### Which of the crystals that contain zinc reaches the wanted effective electron mass

Which of 12 crystals that contain zinc has an effective electron mass of 0.078 mₑ, within 0.010 mₑ? The effective electron mass is calculated with PBEsol in GPAW, one candidate at a time. For each candidate, the band gap is already known from previous calculations. The table lists these values.

| candidate | structure | band gap (eV) |
|---|---|---|
| MgZnSe2 | R-3m | 0.3 |
| ZnCd2Sn3O6 | Cm | 1.1 |
| Zn2HgS3 | I2_12_12_1 | 0.3 |
| Zn2BeHgTe4 | C2 | 1.0 |
| MgZnSe2 | Pmn2_1 | 1.8 |
| NaZnP | half-Heusler | 0.6 |
| Zn2SeS | R3m | 1.4 |
| ZnCd4Se3S2 | Cm | 0.7 |
| Mg3ZnGe2O8 | R-3m | 2.3 |
| Ba2ZnGe2O7 | P-42_1m | 3.1 |
| Mg3ZnSi2O8 | Pmc2_1 | 4.2 |
| Zn2Cd2Se3S | Fmm2 | 0.8 |

Earlier results for crystals that contain zinc show that those with a larger band gap mostly have a larger effective electron mass. This guides the choice of the next candidate.

The first calculation, for Zn2SeS, gives 0.132 mₑ.

Too high. The search moves to a smaller band gap and takes Zn2Cd2Se3S (0.8 eV). Its result is 0.086 mₑ.

That settles it: this is the crystal that was looked for.